Among 9 crystals of space group C2, one with a band gap of 4.21 eV within 0.20 eV is searched for. Each candidate is calculated in turn with PBEsol using ABINIT 10.8.3. The calculations were based on structures previously relaxed with PBE. The mean atomic mass, already known for each candidate, is listed below.

```
candidate  mean atomic mass (u)
ZrWS4                        67
YScSi2O7                     27
TiSi2O6                      22
Ti2SiO6                      24
Au2BiAsO8                    67
Li4SiCO6                     14
Li2TaNbO6                    38
In4SeS5                      70
Ag4SiCO6                     47
```

The choice is guided by a trend seen in earlier results for crystals of space group C2: as the mean atomic mass rises, the band gap mostly falls.

1. In4SeS5 is calculated first, giving 0.00 eV.
2. Too low. A lower mean atomic mass is chosen next, that of TiSi2O6 (22 u), which yields 4.13 eV.

With two runs made in total, this crystal is identified as the one sought.